## Selection of a crystal with a target change in volume per atom from germanium-doped crystals that contain silicon

Among 10 germanium-doped crystals that contain silicon, a crystal is sought whose change in volume per atom equals 0.77 % to within 0.03 %. Candidates are calculated one after the other with PET-OMat-S in UPET. The following table lists the distance to the site's neighbours of the candidates, taken from earlier calculations.

| candidate | crystal structure | defect | mean distance to neighbours (Å) |
|---|---|---|---|
| ZnSiN2 | R3m | Ge-doped, −1.2% biaxial strain in the (0001) plane, cell of 28 atoms | 2.2210 |
| Al2SiO5 | P-1 | Ge-doped, cell of 32 atoms | 1.7641 |
| NiSi | Pmmn | Ge-doped, cell of 32 atoms | 2.4273 |
| Si5PbC6 | Cm | Ge-doped, cell of 24 atoms | 2.0258 |
| NbSi2 | P6_422 | Ge-doped, cell of 27 atoms | 2.8919 |
| TiNb2MoSi8 | C222 | Ge-doped, cell of 24 atoms | 2.8632 |
| NaAlSi | P4/nmm | Ge-doped, cell of 24 atoms | 2.6260 |
| ZrPt3Si4 | Pm | Ge-doped, cell of 32 atoms | 2.7604 |
| W3MoSi8 | Pmmm | Ge-doped, cell of 24 atoms | 2.6590 |
| Si3N4 | I-43d | Ge-doped, cell of 28 atoms | 1.8563 |

The choice is guided by earlier results for germanium-doped crystals that contain silicon, in which those with a larger distance to the site's neighbours mostly have a smaller change in volume per atom.

The search begins with Ge-doped NbSi2, which gives 0.63 %.

This is too low, so a crystal with a smaller distance to the site's neighbours is taken next: Ge-doped TiNb2MoSi8, whose distance to the site's neighbours is 2.8632 Å. It gives 0.79 %.

Ge-doped TiNb2MoSi8 meets the target with 0.79 %, after two runs.